Among 10 crystals that contain platinum, a crystal with a density of 12.16 g/cm³, within 0.30 g/cm³, was sought. Candidates were calculated one after another using PBEsol in the unnamed plane-wave code.

The table below gives the known mean atomic mass of each candidate.

| candidate | mean atomic mass (u) |
|---|---|
| Pt4SiGe (C2/m) | 146.8 |
| NbPtMo2 (P4_2/mmc) | 120.0 |
| CuPtIrRu (P4mm) | 138.0 |
| Pt4GeS5 (R-3m) | 101.3 |
| NiPtSiGe (Pmn2_1) | 88.6 |
| Al7Pt (I4/mmm) | 48.0 |
| Ta3Pt (Pm-3n) | 184.5 |
| Ti5Ni4Pt4Ge3 (Pm) | 92.0 |
| Ag4Pt (Immm) | 125.3 |
| PtIr (R-3m) | 193.7 |

Candidates were picked using a trend seen in earlier results for crystals that contain platinum, where those with a higher mean atomic mass mostly showed a higher density. Starting with Ta3Pt, the result was 18.10 g/cm³. To bring the value down toward the target, Ag4Pt was taken next for its lower mean atomic mass of 125.3 u. The result was 12.84 g/cm³. A straight line through the last two results gave about 117.6 u for the mean atomic mass at the target. The candidate left closest to this was NbPtMo2, at 120.0 u, and it gave 12.65 g/cm³. The result was above the target, so the next candidate had a lower mean atomic mass. This was Pt4GeS5 (101.3 u), which gave 10.65 g/cm³. Outcome of the search: no match. Following the results and the rule used to choose candidates, the mean atomic mass of the wanted crystal was expected to lie between 101.3 u and 120.0 u. No untried candidate was in that window. The closest value, 12.65 g/cm³, came from NbPtMo2.